## VBO4 (I-4): minimum direct gap against pressure

The workflow varies the pressure for VBO4 (I-4). It stops when the calculated minimum direct gap is within 0.01 eV of 2.84 eV. All runs use PBE in CP2K. The available settings are limited to 0, 2, 4 and 6 GPa.

At 4 GPa, the first run gives 2.91 eV.

The target is lower than this result. A second point is needed to find the direction. At 2 GPa, the value is 2.84 eV.

The target of 2.84 eV is reached within the tolerance. The search stops after two runs.